Solving for pressure: the volume per atom of BN (P-6m2)

For BN (P-6m2), we search for the pressure at which the volume per atom equals 8.150 Å³ within 0.080 Å³. All runs use rVV10 in VASP 6.6.1. Only 0, 2, 4 and 8 GPa are available as settings for the runs.

At 0 GPa, the first calculation yields 9.016 Å³. The current result is too high. We use the fact that pressure lowers the volume per atom and choose 2 GPa as the next setting. This run gives 8.631 Å³. Through the last two results, a straight line hits the target near 4.5 GPa. At 4 GPa, the nearest setting we can use, we get 8.360 Å³. That moves toward the target but falls short, so the next run is at 8 GPa, which yields 7.967 Å³. The search ends without a match. Settings 4 GPa and 8 GPa lie next to each other and enclose the target 8.150 Å³, yet both miss the tolerance. We report 8 GPa as the closest, at 7.967 Å³, and estimate by linear interpolation that the target corresponds to about 6.1 GPa.

Below, the runs appear in the order in which we perform them.

```
pressure (GPa)  volume per atom (Å³)
0                              9.016
2                              8.631
4                              8.360
8                              7.967
```